The task is to find, among 12 crystals that contain indium, a crystal whose minimum direct gap lies within 0.07 eV of 0.47 eV. Candidates are calculated one after the other with PBE+D3 in CP2K. All structures used here had first been relaxed with PBE. The following table lists the candidates and their mean atomic masses, which are already known.

| candidate | structure | mean atomic mass (u) |
|---|---|---|
| CaLiInF6 | P-31c | 30.6 |
| Al2InN3 | Cm | 35.1 |
| GaInO3 | R3c | 46.5 |
| Ga2In3P5 | I-4m2 | 63.9 |
| Al3Ga2InN6 | Cm | 34.9 |
| GaInP2 | R3m | 61.6 |
| CsInSO | Pmm2 | 73.9 |
| AlInO3 | R3c | 38.0 |
| AlInO3 | R-3c | 38.0 |
| NaInO2 | R-3m | 42.5 |
| GaIn3P4 | P-43m | 67.3 |
| In2Ge2O7 | Fd-3m | 44.3 |

Since earlier results for crystals that contain indium show that those with a higher mean atomic mass mostly have a smaller minimum direct gap, the mean atomic mass of each candidate offered a guide to where its minimum direct gap would lie.

The first result is that of AlInO3 (R3c): 2.30 eV. The result lies above the target. The next candidate therefore has a higher mean atomic mass: GaInP2, at 61.6 u, which gives 0.50 eV. The search ends here, as this crystal is the one that was looked for.